Crystals with the zinc-blende structure screened by band gap

The task: among 12 crystals with the zinc-blende structure, find one whose band gap is 1.080 eV, within 0.060 eV. We run PBE+SOC in Elk for one crystal at a time. The geometry of each crystal was relaxed earlier, using PBE. For each candidate we already know the mean atomic mass. The table lists it.

| candidate | mean atomic mass (u) |
|---|---|
| GaP | 50.3 |
| AlP | 29.0 |
| BP | 20.9 |
| InP | 72.9 |
| AgI | 117.4 |
| MgSe | 51.6 |
| GaSb | 95.7 |
| SiGe | 50.4 |
| TaGe | 126.8 |
| NbC | 52.5 |
| SiC | 20.0 |
| CdTe | 120.0 |

To choose, we use what earlier results show for crystals with the zinc-blende structure. Those with a higher mean atomic mass mostly have a smaller band gap.

First up is BP, with a band gap of 1.236 eV. We are above the target. So we look for a higher mean atomic mass. AlP, at 29.0 u, gives 1.609 eV. The rule of thumb fails for AlP. Its result is further from the target. Other things matter besides the mean atomic mass. We go on. We are above the target. So we look for a higher mean atomic mass. MgSe, at 51.6 u, gives 2.409 eV. MgSe moved us away from the target. The mean atomic mass alone does not decide the result. The search continues. We are above the target. So we look for a higher mean atomic mass. AgI, at 117.4 u, gives 1.115 eV. It meets the target within the tolerance. We have found our crystal.